**How the share of Al replaced by Ga sets the mean nearest-neighbour distance of AlAgO2 (R-3m)**

To find the share of Al replaced by Ga for which the mean nearest-neighbour distance of AlAgO2 (R-3m) equals 1.9800 Å within 0.0030 Å, we run a series of r2SCAN calculations in the unnamed plane-wave code. Runs are only possible at the following settings: 0, 33.3, 66.7 and 100 %.

The first run, at 33.3 %, gives 1.9729 Å.
The value is below the target. One run alone cannot tell us the direction, so we try 0 % next and obtain 1.9655 Å.
A straight line through the last two runs reaches the target at about 65 %. The nearest available setting is 66.7 %, which gives 1.9799 Å.
The result falls within the tolerance, which completes the search in three runs.